# Finding the pressure that gives Cs2BaZrS4 (P-3m1) a target lattice parameter a

Which pressure gives Cs2BaZrS4 (P-3m1) a lattice parameter a of 4.0790 Å, within 0.0050 Å? We address this with PBE calculations in VASP. Calculations are available only at 0, 0.5, 1 and 2 GPa.

At 0 GPa, the first calculation yields 4.1301 Å. The result to date is too high. The next step follows from the fact that pressure usually shortens the lattice parameters. Setting 0.5 GPa gives 4.1015 Å. A linear estimate places the target near 0.89 GPa. The closest available setting is 1 GPa. The run gives 4.0762 Å. This agrees with the target within the tolerance, and the search ends.